The question here is at which biaxial strain in the (010) plane the in-plane stress of Al8Cu3Ir (C222) reaches 4.0 GPa, within 0.4 GPa. I answered it with r2SCAN calculations in VASP 6.6.1. Only a fixed set of settings could be run, namely -3, -1.5, +1.5 and +3 %.

The starting point was -1.5 %, where the value came out as -3.8 GPa.
It is known that more stretching needs more tensile stress. Because the current value was too low, this pointed to +3 % as the next setting, and the run there gave 5.1 GPa.
Because the target lies between the results for -1.5 % and +3 %, the next setting was +1.5 %, giving 3.2 GPa.
The search ended without a match. The target of 4.0 GPa falls between the results for the neighbouring settings +1.5 % and +3 %, but both lie outside the tolerance. I report +1.5 % as the closest, at 3.2 GPa, and linear interpolation places the target near +2.1 %.